**Search over biaxial strain in the (001) plane for a wanted minimum direct gap of AlP (zinc blende)**

This workflow looks for the biaxial strain in the (001) plane that brings the minimum direct gap of AlP (zinc blende) to 2.791 eV, allowing a deviation of 0.020 eV, and answers the question with PBE calculations in VASP 6.6.1. The available settings are -2, -1, 0, +1 and +2 %, and runs at any other setting are not possible.

A first calculation at -2 % yields 3.195 eV. With the starting setting at the edge of what is available and its result above the target, the search can only proceed in one direction. It moves to 0 %, where the calculation returns 3.094 eV. The value approached the target but did not reach it, so the next run is made further along, at +1 %, giving 2.946 eV. A straight line through the last two runs reaches the target at about +2.0 %. The nearest available setting is +2 %, which gives 2.800 eV. With this, the target of 2.791 eV is met within the tolerance, and no further runs are needed.